This section looks for a formation energy of -0.9415 eV/atom, to within 0.1000 eV/atom, among 10 crystals that contain tantalum. The formation energy of each candidate is computed separately with MACE-MPA-0 in MACE 0.3.16. The table below lists the mean nearest-neighbour distance of each candidate from earlier calculations.

| candidate | structure | mean nearest-neighbour distance (Å) |
|---|---|---|
| TaWSi2 | P4/mmm | 2.50 |
| ZrTa2C3 | C2/m | 2.24 |
| Ba4TaNbAl2O12 | I4/mmm | 2.16 |
| KTaO3 | R3m | 2.16 |
| Ta2NbAl6 | C222 | 2.72 |
| TaNb3N4 | C2/m | 2.17 |
| SrMgTaAlO6 | F-43m | 2.07 |
| Ta3NbN4 | P3m1 | 1.96 |
| Hf2Ta3C5 | R-3m | 2.25 |
| LuTaSi2O8 | I-4m2 | 1.73 |

Since earlier results for crystals that contain tantalum mostly pair a larger mean nearest-neighbour distance with a higher formation energy, the candidates are chosen accordingly.

1. A first calculation for ZrTa2C3 gives -0.7772 eV/atom.
2. Above the target, the search moves to a smaller mean nearest-neighbour distance and takes TaNb3N4 (2.17 Å). This gives -0.9620 eV/atom.

This crystal meets the target of -0.9415 eV/atom within the tolerance, and the search stops.